The question is which of 8 crystals of space group I-4m2 that contain sulfur has a bulk modulus of 73 GPa, within 1 GPa. I calculated the bulk modulus one candidate at a time with LDA in CP2K 2026.2.

The table below lists the mean nearest-neighbour distance of every candidate, as known from earlier calculations.

```
candidate   mean nearest-neighbour distance (Å)
Zn2CdSeS2                                2.3671
Hg3SeS2                                  2.5473
Hg5Se2S3                                 2.5602
Ga2CuPS2                                 2.2802
Mg3SeS2                                  2.4678
Zn5TeSe2S2                               2.3896
Cd5Se2S3                                 2.5453
Cd3SeS2                                  2.5334
```

Among crystals of space group I-4m2 that contain sulfur, a larger mean nearest-neighbour distance has mostly gone with a lower bulk modulus in earlier results. I relied on that when picking candidates.

I started with Hg5Se2S3, which gives 62 GPa. That is too low. The next candidate has a smaller mean nearest-neighbour distance. It is Mg3SeS2, at 2.4678 Å, and it gives 55 GPa. That result for Mg3SeS2 goes against the trend, so the mean nearest-neighbour distance alone doesn't decide it. I continued from this point. To bring the value up, Zn2CdSeS2 is chosen for its smaller mean nearest-neighbour distance (2.3671 Å). Result: 73 GPa. So this crystal is the answer, after three runs.